# Which share of Ga replaced by Al gives GaAs (zinc blende) the wanted volume per atom

At which share of Ga replaced by Al does GaAs (zinc blende) have a volume per atom of 23.86 Å³, within 0.02 Å³? The calculations below, done with PBE in SIESTA, answer this. The available settings for runs are 0, 25, 50, 75 and 100 %, and no others.

At 50 %, the first run gives 23.95 Å³. The value is too high. With only one run the direction is unknown, so I tried 25 %, which gives 24.03 Å³.

The last two runs give a linear estimate of about 78 %. The next run is at 75 %, the nearest setting, and gives 23.87 Å³. That is close enough to 23.86 Å³, so no further runs are needed.

The table lists every run from the steps above, in order.

| share replaced (%) | volume per atom (Å³) |
|---|---|
| 50 | 23.95 |
| 25 | 24.03 |
| 75 | 23.87 |